At which pressure does the mean nearest-neighbour distance of GeBi2Te2Se2 (R-3m) reach 2.8991 Å, within 0.0030 Å? Calculations with r2SCAN+rVV10 in VASP are used to find out. For this, the options are 0, 2, 4 and 6 GPa, with nothing outside that list.

Run one is at 4 GPa and comes out at 2.8630 Å. The current value is too low. It is known that pressure usually brings the atoms closer together, so 2 GPa is the sensible next setting. It gives 2.8812 Å. By a linear estimate from the last two points, the target sits at about 0.0 GPa. The run at 0 GPa, the closest available, gives 2.9006 Å. That falls within tolerance, which finishes the search in three runs.